# Finding a crystal with a given band gap among crystals that contain selenium

For 12 crystals that contain selenium, the aim was to find one with a band gap of 1.88 eV, within 0.08 eV. The band gap was obtained one candidate at a time, with PBEsol in Quantum ESPRESSO 7.5. From earlier calculations, the following values of formation energy are available for the candidates:

| candidate | structure | formation energy (eV/atom) |
|---|---|---|
| Pb3Te2Se | P-6m2 | -0.3737 |
| Mg4Te3Se | R3m | -0.9015 |
| ZnCu2SnSe2S2 | C2 | -0.4221 |
| RuPbSe4 | Cmmm | 0.0748 |
| MgMnTeSe | Pmm2 | -0.5249 |
| Al2Ga2Bi2Se9 | Pbam | -0.4516 |
| Al2Ga2Se5S | Cm | -0.6471 |
| Cd4Se3S | Pm-3m | -0.4725 |
| GaAuSe2 | P3m1 | -0.1812 |
| CsHfCu3Se4 | P-43m | -0.4857 |
| MgBeSe2 | P3m1 | -0.9039 |
| Mg2Zn2CdSe5 | R3m | -0.8396 |

For crystals that contain selenium, a higher formation energy has been found in earlier results to go mostly with a smaller band gap. The choice was guided by this.

For Al2Ga2Bi2Se9, the first candidate, the band gap came out as 0.45 eV. Too low a result was obtained, and the next candidate, MgBeSe2, was picked for its lower formation energy of -0.9039 eV/atom. Its result is 2.56 eV. A linear estimate from the last two results places the target at a formation energy of about -0.7581 eV/atom. The nearest remaining candidate is Mg2Zn2CdSe5, at -0.8396 eV/atom, which gave 1.01 eV. From a straight line through the last two results, a formation energy of about -0.8757 eV/atom would be needed. Mg4Te3Se, with -0.9015 eV/atom, is the closest of those left and gave 1.88 eV. The target of 1.88 eV is met within the tolerance, so this crystal is the one that was sought.